Using PBEsol in Quantum ESPRESSO, runs at several settings of biaxial strain in the (111) plane are made until the phonon-limited electron mobility at 300 K of CdS (zinc blende) lies within 0.5 cm²/(V s) of 382.2 cm²/(V s). The mobility also draws on other calculations: HSE06 bands from VASP, and GGA electron–phonon couplings from Quantum ESPRESSO. Runs can be done only at -1, 0, +1 and +2 %.

A first calculation at 0 % yields 384.9 cm²/(V s). The result lies above the target. To find the direction, a second run is made at +2 %: 376.2 cm²/(V s).

From the last two runs, a linear estimate gives about +0.6 %. Of the settings available, +1 % is nearest: 382.1 cm²/(V s). The search therefore ends here, after three runs, with a result close enough to 382.2 cm²/(V s).